This section identifies a crystal among 13 crystals that contain gallium whose maximum zone-centre phonon frequency without LO shift equals 432.61 cm⁻¹ within 10.00 cm⁻¹. Each candidate is calculated in turn with PBEsol in VASP. The table below gives the bulk modulus of every candidate from earlier calculations.

| candidate | structure | bulk modulus (GPa) |
|---|---|---|
| Ga3P2N | P3m1 | 98.86 |
| GaIn2Sb2P | I-4m2 | 52.13 |
| GaBiO3 | P6_3/mmc | 155.74 |
| NbGaN2 | P3m1 | 191.09 |
| Al2GaInSb4 | P3m1 | 48.94 |
| Ga2SbAs | Pmn2_1 | 58.19 |
| Ga2InP3 | P3m1 | 76.46 |
| Al2GaInSb4 | Cm | 50.47 |
| LiGaHg2Te4 | I-4 | 34.95 |
| Y2ScGaN4 | C2/m | 179.40 |
| Ga2In3As2P3 | Imm2 | 67.42 |
| AlGa4As2P3 | R3m | 78.77 |
| Al2GaBSb4 | Pmm2 | 61.01 |

For crystals that contain gallium, a higher bulk modulus mostly goes with a higher maximum zone-centre phonon frequency without LO shift in earlier results. We use this trend to choose the next candidate.

For Ga2InP3, the first candidate, the calculation gives 368.68 cm⁻¹. To bring the value up, we move to Ga3P2N, which has a higher bulk modulus (98.86 GPa). Its result is 569.77 cm⁻¹. A linear estimate from the last two results places the target near a bulk modulus of 83.58 GPa. The nearest remaining candidate, AlGa4As2P3 with 78.77 GPa, yields 438.73 cm⁻¹. The value matches the target of 432.61 cm⁻¹ within the tolerance, so this crystal ends the search after three runs.